### Finding the pressure that gives Al2GaInSbAs3 (P2_1) a target mean nearest-neighbour distance

At which pressure does the mean nearest-neighbour distance of Al2GaInSbAs3 (P2_1) reach 2.4851 Å, within 0.0030 Å? This is answered here by calculations with PBEsol in Quantum ESPRESSO. For reference, the available settings are 0, 1.5, 3, 4.5 and 6 GPa, and no others.

A first run is made at 0 GPa. The result is 2.5042 Å. So far the result is too high, and pressure usually brings the atoms closer together. The search therefore continues with 1.5 GPa, and the value becomes 2.4857 Å. The value is now close enough to 2.4851 Å, and the search ends after two runs.